## Finding the biaxial strain in the (111) plane at which BeO (zinc blende) reaches a target density

At which biaxial strain in the (111) plane does the density of BeO (zinc blende) reach 2.76 g/cm³, within 0.01 g/cm³? Calculations with Tersoff in LAMMPS are used to find it. The choice of setting is restricted to -1.6, -0.8, 0, +0.8 and +1.6 %.

Starting at 0 % gives 2.80 g/cm³. The result so far is too high, and stretching a crystal usually lowers its density. This points to +1.6 %. Result: 2.72 g/cm³. The last two results, joined by a straight line, reach the target at about +0.80 %. At +0.8 %, the nearest available setting, the result is 2.76 g/cm³. That meets the target of 2.76 g/cm³. Search complete.